**Screening crystals that contain phosphorus for a target Debye temperature**

Among 10 crystals that contain phosphorus, one was sought whose Debye temperature came to 296.3 K, to within 10.0 K. The candidates were calculated one by one with PBE+D3(BJ), using CP2K 2026.2. Earlier calculations had already given the mean nearest-neighbour distance for every candidate. These values are collected below.

```
candidate,structure,mean nearest-neighbour distance (Å)
Sn4As3P,Pm-3m,2.86
AlP,zinc blende,2.36
Al4SbAs2P,Pm,2.44
GaP,zinc blende,2.36
Ga4As3P,P-43m,2.42
Ga4SbPN2,I-42m,2.17
AlInAsP,Pmm2,2.45
InP,zinc blende,2.56
Al4AsP3,R3m,2.37
BPO4,I-4,1.49
```

The selection was guided by earlier results for crystals that contain phosphorus, in which the Debye temperature was mostly lower where the mean nearest-neighbour distance was larger.

Starting with Al4AsP3, the calculation gave 496.4 K. The value lay above the target. The next candidate therefore had a larger mean nearest-neighbour distance: Sn4As3P, with 2.86 Å, which gave 287.6 K. This result met the target of 296.3 K within the tolerance, so the crystal sought had been identified after two runs.